**Tuning the transverse strain of InAu2SnSb2 (R3m) through the strain along [0001] under uniaxial stress**

The question is at which strain along [0001] under uniaxial stress the transverse strain of InAu2SnSb2 (R3m) reaches 0.49 %, within 0.07 %. It is answered by PBE calculations in VASP. Runs may be carried out at -1.5, -0.75, +0.75 and +1.5 %, and at no other settings.

A starting run at -0.75 % yields 0.35 %. It is known that a crystal that is stretched in one direction usually shrinks across it. With the current value too low, the search was therefore moved to -1.5 %, which gave 0.69 %. Since no setting lies between -1.5 % and -0.75 %, and neither of their results is within the tolerance of the target, the search stops here. The target of 0.49 % is bracketed by the two results. The closest result is 0.35 %, at -0.75 %, and a straight-line estimate gives about -1.06 % for 0.49 %.